## Adjusting the biaxial strain in the (11-20) plane to reach a target strain normal to the plane in HgTe (wurtzite)

For HgTe (wurtzite), the aim was to find the biaxial strain in the (11-20) plane at which the strain normal to the plane reaches -1.56 %, to within 0.20 %. The calculations were made with PET-MAD-S 1.6+D3(BJ) in UPET 0.3.1. Please keep in mind that the runs are restricted to -1.5, -0.75, +0.75 and +1.5 %.

The calculation at -1.5 %, the first of the series, gave 1.71 %.
With the result too high, I relied on the fact that a crystal that is stretched in a plane usually gets thinner across it. That points towards +0.75 %, which gave -0.78 %.
The last two runs, joined by a straight line, suggest about +1.45 %. At +1.5 %, the nearest setting available, the result was -1.66 %.
With this result the target is met within the tolerance, after three runs.